What biaxial strain in the (0001) plane gives WMoSe4 (P-6m2) the wanted band gap

Aim of these runs: find the biaxial strain in the (0001) plane at which the band gap of WMoSe4 (P-6m2) comes to 1.191 eV within 0.010 eV. Method: G0W0@PBEsol, program: VASP. The structures were relaxed beforehand with PBE+D3(BJ), not with the method used here. My calculations are restricted to -1.5, 0, +1.5 and +3 %, so the answer has to come from those runs.

First run at 0 %: 1.151 eV.

That is too low, and one run does not tell me which way to move, so I try −1.5 % next. It gives 1.186 eV.

The result matches the target of 1.191 eV closely enough, so I end the search.